## Searching among crystals of space group P4_2/mnm that contain phosphorus for a crystal with a prescribed lattice parameter c

The task is to identify, among 13 crystals of space group P4_2/mnm that contain phosphorus, a crystal whose lattice parameter c equals 3.598 Å within 0.007 Å. Calculations are performed with PBE in VASP 6.6.1 for one candidate at a time.

For every candidate the mean atomic mass is known in advance, and it is given in the table below.

| candidate | mean atomic mass (u) |
|---|---|
| ScFe4P2 | 47.2 |
| CaFe4P2 | 46.5 |
| TbCo4P2 | 65.2 |
| HfNi4P2 | 67.9 |
| HoMn4P2 | 63.8 |
| LuNi4P2 | 67.4 |
| TbNi4P2 | 65.1 |
| DyNi4P2 | 65.6 |
| DyCo4P2 | 65.7 |
| HoNi4P2 | 66.0 |
| ZrCr4P2 | 51.6 |
| NdCr4P2 | 59.2 |
| ZrFe4P2 | 53.8 |

Since earlier results for crystals of space group P4_2/mnm that contain phosphorus show a smaller lattice parameter c mostly accompanying a higher mean atomic mass, this relation serves as a guide in the search. We begin with LuNi4P2, and the calculation gives 3.580 Å. The result is below the target, so we continue with DyNi4P2, a candidate with a lower mean atomic mass (65.6 u), and obtain 3.609 Å. From the last two results on a straight line, the target lies at about 66.3 u in mean atomic mass. The run on HoNi4P2 (66.0 u) gives 3.600 Å. This lies within the tolerance around the target of 3.598 Å, so this crystal is the one sought, found after three runs.